## Which shear strain between [001] and [010] gives the target mean nearest-neighbour distance in SiGeO4 (Cmmm)

At which shear strain between [001] and [010] does the mean nearest-neighbour distance of SiGeO4 (Cmmm) reach 1.7881 Å, to within 0.0007 Å? Calculations with LDA in the unnamed code answer this. The choice is restricted to 0, +1.5, +3 and +4.5 %.

The first run, at +4.5 %, gives 1.7787 Å. The first run used the setting at one end of the range, and its value was too low. Only settings on one side remain, so +3 % is next. It gives 1.7835 Å. The last two runs, joined by a straight line, point to about +1.6 %. The run is made at +1.5 %, the nearest setting, and gives 1.7884 Å. That meets the target of 1.7881 Å within the tolerance, so no further runs are needed.